The aim is to find, among 15 crystals of space group R3m, one with a transverse speed of sound of 3.059 km/s within 0.100 km/s. Candidates are calculated one after the other with PET-OMat-S in UPET 0.3.1.

The known mean atomic mass of the candidates is as follows.

```
candidate,mean atomic mass (u)
ZrTiSiN,45.3
BaHfPCl,95.6
B7Sb2As2P3,40.1
WSi4C5,35.6
CuGeAsSe,72.5
Zr2Hf2N3,83.1
Hf2NiPtSn2,141.4
Al5As4P,46.6
NbSiC2,36.3
Li4NiHg2Sn,75.8
MgZn3Cd3Se7,79.3
Zr2Ti5C3N4,36.7
Al7Sb2As2P3,48.2
Al3Ga4As7,63.2
Cd7Te5Se2,113.1
```

For crystals of space group R3m, earlier results indicate that the transverse speed of sound is mostly lower where the mean atomic mass is higher. The choice of candidates follows this. The search begins with WSi4C5. Its transverse speed of sound is 4.940 km/s. The result exceeds the target. The next candidate therefore has a higher mean atomic mass: MgZn3Cd3Se7 (79.3 u), which gives 1.977 km/s. Joining the last two results by a straight line gives about 63.3 u as the mean atomic mass for the target. Al3Ga4As7, with 63.2 u, is nearest among those left and gives 2.974 km/s. This crystal meets the target of 3.059 km/s within the tolerance, and the search stops.